GaInCu2O4 (C2/m): adjusting pressure to reach a wanted lattice parameter b

For GaInCu2O4 (C2/m), we look for the pressure that brings the lattice parameter b to 3.08 Å, allowing a tolerance of 0.01 Å. Each run is a calculation with r2SCAN in the unnamed plane-wave code. It is worth stating the constraint explicitly: the only settings available for runs are 0, 2.5, 5 and 7.5 GPa.

At 0 GPa, the starting point, the result is 3.13 Å. The value so far is too high. Since pressure usually shortens the lattice parameters, the next setting should lie on the side this indicates, and so we take 2.5 GPa, which gives 3.10 Å. If we draw a straight line through the last two points, it meets the target near 4.2 GPa. We take 5 GPa, the closest setting we have, and obtain 3.08 Å. With this the target of 3.08 Å is reached within the tolerance, and the search ends after three runs.